Matching a set shear modulus within a group of crystals that contain titanium

The search looks among 12 crystals that contain titanium for one with a shear modulus of 88 GPa, within 6 GPa. Each candidate is calculated in turn with PET-OMat-S in UPET. Earlier calculations provide the volume per atom of all candidates. They are collected in the table below.

| candidate | structure | volume per atom (Å³) |
|---|---|---|
| HfTiC2 | P4/mmm | 11.46 |
| Ti3W5 | R32 | 16.37 |
| KTiAsCl2 | P-6m2 | 28.29 |
| TiCoSi4 | Amm2 | 13.16 |
| ZrHfTiAlN | Amm2 | 16.16 |
| ScTiB4 | Immm | 9.27 |
| Ti2Ta2VN5 | P-6m2 | 10.06 |
| Y2TiGe2 | P4/mbm | 21.86 |
| Ti2Nb2CN3 | I4/mmm | 10.54 |
| TiAgIr2 | P4/mmm | 15.20 |
| TiFe2Mo | P4/mmm | 12.88 |
| TiCr2Ga5 | I4/mmm | 15.15 |

The search was guided by earlier results for crystals that contain titanium. In these, the shear modulus is mostly lower where the volume per atom is larger.

First, TiAgIr2 is tried. It gives a shear modulus of 104 GPa.

This exceeds the target. Ti3W5 is chosen next, since its volume per atom of 16.37 Å³ is larger. The result is 65 GPa.

A straight line through the two latest results points to a volume per atom near 15.68 Å³. ZrHfTiAlN has a volume per atom of 16.16 Å³, the closest among those left. The result is 85 GPa.

This crystal is the one sought. The search needed three runs in total.